Calculations with HSE06@PBE in GPAW 26.7.0 are run on 10 films that contain lutetium, one after the other, until one has an electron affinity of 2.3 eV within 0.1 eV. All structures had first been relaxed using r2SCAN. The table below lists the band gap of each candidate from earlier calculations.

```
candidate      crystal structure    film  band gap (eV)
CsLuS2(11-20)               R-3m   4.0 Å          3.918
LuAgSe2(001)          P2_12_12_1  13.4 Å          2.295
NaLuS2(11-20)               R-3m   7.7 Å          3.670
LuOF(0001)                  R-3m  12.4 Å          6.143
NaLuSeS(110)              I4_1md  11.9 Å          3.196
LuYO3(11-20)                P3m1   7.3 Å          4.275
LuPO4(110)              I4_1/amd   9.6 Å          6.479
LaLuO3(11-20)               P3m1   3.7 Å          4.384
Lu2S3(0001)                 R-3c   9.0 Å          3.587
KLuS2(11-20)                R-3m   8.0 Å          3.655
```

Among films that contain lutetium, earlier results link a larger band gap to a smaller electron affinity in most cases. We use this to choose.

NaLuS2(11-20) is calculated first. The electron affinity is 2.1 eV.

This is too low. A crystal with a smaller band gap is next: NaLuSeS(110), with 3.196 eV. It gives 2.4 eV.

This crystal is the one that was looked for.